Goal of this workflow: among 13 crystals that contain germanium, find one whose minimum direct gap is within 0.2 eV of 4.2 eV. The candidates are calculated one at a time in GPAW at the PBE level.

The table below lists the mean nearest-neighbour distance of each candidate, taken from earlier calculations.

| candidate | structure | mean nearest-neighbour distance (Å) |
|---|---|---|
| SiGe | P2_1/m | 2.398 |
| Ge2TeS | Cm | 2.601 |
| Si4GePbN8 | I-4 | 1.784 |
| HfGe3F10 | Pmmm | 2.259 |
| Zr2GeO6 | C222 | 1.853 |
| ZrSi2GeO8 | P3 | 1.675 |
| ZrHfGeO6 | P3m1 | 2.121 |
| GeSnN2 | Ima2 | 1.979 |
| Zr2HfGeS8 | C222 | 2.469 |
| Si6GeC5 | P31m | 1.951 |
| Ge3Sn3N8 | Pm | 1.914 |
| Ru4Si3Ge | R3 | 2.416 |
| NaLiGe2 | C2/c | 2.579 |

The search draws on a trend seen in earlier results for crystals that contain germanium: a larger mean nearest-neighbour distance mostly comes with a smaller minimum direct gap.

First up is Ge3Sn3N8. The calculation gives a minimum direct gap of 0.5 eV. Below target. Going to a smaller mean nearest-neighbour distance, we calculate ZrSi2GeO8 (1.675 Å) and get 4.3 eV. The result lies within the tolerance, which makes this crystal the answer.